## Finding the share of Ga replaced by In at which AlGa3O6 (Cm) has the required band gap

At which share of Ga replaced by In does the band gap of AlGa3O6 (Cm) reach 1.468 eV, within 0.060 eV? This is answered with LDA calculations in CP2K 2026.2. Structures used here come from an earlier relaxation with PBEsol. Calculations can be carried out only at the following settings: 0, 33.3, 66.7 and 100 %.

Starting at 0 %, the result is 2.611 eV. With the first run at the end of the available range and its result too high, all remaining candidates lie on one side. 66.7 % is tried next and gives 1.898 eV. The last step went the right way but not far enough, so the next run is at 100 %, further on. It gives 1.445 eV. The search is complete, since this value is within the tolerance. Between the runs, interpolation puts the point of exactly 1.468 eV at about 98.3 %.